Setting strain along [0001] under uniaxial stress so that Sc2AlGaO6 (P-6m2) has the wanted effective hole mass

Question: at which strain along [0001] under uniaxial stress does the effective hole mass of Sc2AlGaO6 (P-6m2) reach 1.182 mₑ, within 0.006 mₑ? Answered with PBE calculations in CP2K. Structures were relaxed beforehand with PBEsol. Runs are limited to -1.6, -0.8, 0, +0.8 and +1.6 %.

Starting at 0 %, the result is 1.152 mₑ. The value is below the target, and the direction is not yet known. Second run at -0.8 % gives 1.122 mₑ.

The last two points put the target near +0.80 % on a straight line. Run at +0.8 %, the nearest available, gives 1.184 mₑ. This meets the target within the tolerance, and no further runs are needed.